Identification of a crystal with a specified band gap among films with (010) faces

It is asked which of 10 films with (010) faces has a band gap of 2.3 eV, within 0.1 eV. The band gap is calculated with r2SCAN in the unnamed code for one candidate at a time. Earlier calculations provide the mean nearest-neighbour distance for every candidate. These values are collected in the following table.

| candidate | crystal structure | film | mean nearest-neighbour distance (Å) |
|---|---|---|---|
| CaF2(010) | Pnma | 3.6 Å | 2.2266 |
| ZrHf2TiN4(010) | C2/m | 7.9 Å | 2.1056 |
| In3AsP2(010) | Imm2 | 12.6 Å | 2.5536 |
| CuPbAsO4(010) | P-1 | 11.4 Å | 1.8067 |
| InSn(010) | Cmme | 9.3 Å | 3.1909 |
| Na6ZnSn2(010) | C2/m | 8.2 Å | 2.9035 |
| TaW6(010) | Fmmm | 6.7 Å | 2.7047 |
| NbGaO4(010) | Cmmm | 6.7 Å | 1.9223 |
| Al2Ru(010) | Fddd | 8.0 Å | 2.5279 |
| SrW2O6(010) | C2/m | 4.4 Å | 1.8847 |

The choice is guided by a trend seen in earlier results for films with (010) faces: among them, a larger mean nearest-neighbour distance mostly goes with a smaller band gap.

For the first candidate, Na6ZnSn2(010), the calculation gives 0.0 eV. This result is too low, so a crystal with a smaller mean nearest-neighbour distance is taken next: Al2Ru(010), with a mean nearest-neighbour distance of 2.5279 Å. It gives 0.0 eV. Since the value falls short of the target, a candidate with a smaller mean nearest-neighbour distance is chosen, namely ZrHf2TiN4(010) (2.1056 Å). The calculation yields 0.0 eV. The value is too low. The next candidate is therefore CuPbAsO4(010), whose mean nearest-neighbour distance is smaller, at 1.8067 Å, and for which 2.3 eV is obtained. The target of 2.3 eV is met within the tolerance, and the search among the crystals ends here.